The question is at which biaxial strain in the (0001) plane the density of TaV2MoCN3 (P3m1) reaches 9.16 g/cm³, within 0.03 g/cm³. Calculations with r2SCAN in the unnamed code answer it. Runs are available only at the following settings: -2.4, -1.2, 0, +1.2 and +2.4 %.

The first run, at +2.4 %, gives 8.99 g/cm³.

The result up to now is too low. The relevant fact is that stretching a crystal usually lowers its density. This points toward 0 %. At 0 % the value is 9.33 g/cm³.

A straight line through the two latest points reaches the target at roughly +1.2 %. The setting +1.2 % comes closest. The run there gives 9.16 g/cm³.

The tolerance is met. The search is complete after three runs.